# Which strain along [001] under uniaxial stress gives Si4Ge3SnC2 (Cm) the wanted uniaxial stress

We search for the strain along [001] under uniaxial stress that brings the uniaxial stress of Si4Ge3SnC2 (Cm) to −2.36 GPa, with a tolerance of 0.20 GPa. Each run uses SevenNet-l3i5 in SevenNet. The calculations can be set up for the following settings and no others: -2, -1, +1 and +2 %.

A first run at −1 % returns −1.24 GPa. It is known that more stretching needs more tensile stress. The value so far is too high, so the next run uses −2 %, with a result of −2.44 GPa.

With −2.44 GPa at −2 %, the target of −2.36 GPa is met after two runs. For exactly −2.36 GPa, interpolation between the runs gives a setting of about −1.93 %.